Which of 10 films that contain indium has an ionisation energy of 5.20 eV, within 0.03 eV? The ionisation energy is calculated with PBE in VASP, one candidate at a time. The band gap of the candidates, from earlier calculations, is as follows.

```
candidate	crystal structure	film	band gap (eV)
Al2GaIn2P5(010)	Cm	8.0 Å	1.42
NbInO4(001)	P2/c	7.8 Å	2.46
Al2Ga2InAs5(010)	Cm	6.2 Å	0.41
Al2GaInP4(010)	Cm	4.0 Å	2.09
AlIn4As2P3(11-20)	R3m	6.3 Å	0.65
Ga2In3P5(100)	I-4m2	8.2 Å	1.28
AlInP2(11-20)	R3m	10.1 Å	1.15
In2SeS(100)	Pmn2_1	4.1 Å	1.13
In2SbP(11-20)	P3m1	17.8 Å	0.22
GaInN2(11-20)	–	7 Å, Ga at the surface	0.80
```

Earlier results for films that contain indium show that those with a larger band gap mostly have a higher ionisation energy. This guides the choice.

1. We begin with In2SbP(11-20). Its ionisation energy comes out as 4.53 eV.
2. To bring the value up, we pick a crystal whose band gap is larger: In2SeS(100), at 1.13 eV. The result is 5.60 eV.
3. The linear estimate from the last two results is a band gap of about 0.79 eV. Of the crystals left, GaInN2(11-20), at 0.80 eV, is nearest, and it gives 5.66 eV.
4. For GaInN2(11-20), the value went the wrong way, contrary to the rule of thumb. The band gap clearly does not decide everything, and we go on. To bring the value down, we pick a crystal whose band gap is smaller: Al2Ga2InAs5(010), at 0.41 eV. The result is 5.14 eV.
5. A linear estimate based on the last two results points to a band gap of about 0.46 eV. We take AlIn4As2P3(11-20), whose band gap of 0.65 eV is closest among those left, and get 5.19 eV.

The search is therefore complete after five runs, and this crystal is the answer.